The aim is to find the thickness of a film with (001) faces at which the minimum direct gap of TiO2 (I4_1/amd) reaches 2.13 eV, to within 0.02 eV. This is answered with PBEsol calculations in VASP. The available runs are restricted to 4.8, 9.6, 14.3 and 19.1 Å.

At 9.6 Å, the starting point, the result is 1.80 eV.
Too low so far. A second run, needed to establish the direction, is made at 4.8 Å and returns 2.14 eV.
That lies within tolerance of the target of 2.13 eV, and the search stops after two runs.